Search over biaxial strain in its plane for a target ionisation energy of WSeS (single layer)

We look for the biaxial strain in its plane that brings the ionisation energy of WSeS (single layer) to 5.334 eV, to within 0.004 eV, with PBEsol calculations run in VASP. The available settings are -1, -0.5, 0, +0.5 and +1 %, and no others.

The run at 0 % comes first and returns 5.375 eV.

The value is too high, and with only one run the direction is open, so a second run is made at +1 %. Result: 5.418 eV.

From a straight line through the last two points, the target lies at about -0.95 %. At -1 %, the nearest available setting, the run gives 5.334 eV.

That meets the target 5.334 eV within the tolerance. Search complete after three runs.